# Ti2TaAlC2 (P6_3/mmc): the biaxial strain in the (0001) plane required for a prescribed volume per atom

We sought the biaxial strain in the (0001) plane at which the volume per atom of Ti2TaAlC2 (P6_3/mmc) reaches 12.36 Å³, within 0.03 Å³, using PBEsol calculations in VASP. Runs can be carried out only at -3.6, -2.4, -1.2 and 0 %, with no intermediate settings.

At -1.2 %, the initial run returns 12.55 Å³. It is known that stretching a crystal usually gives it more volume. As the value reached so far is too high, the search moves to the side this points to, where -3.6 % gives 12.14 Å³. A straight line through the last two runs reaches the target at about -2.3 %. The nearest available setting is -2.4 %, which gives 12.35 Å³. This agrees with the target of 12.36 Å³ within the tolerance, and the search therefore ends here.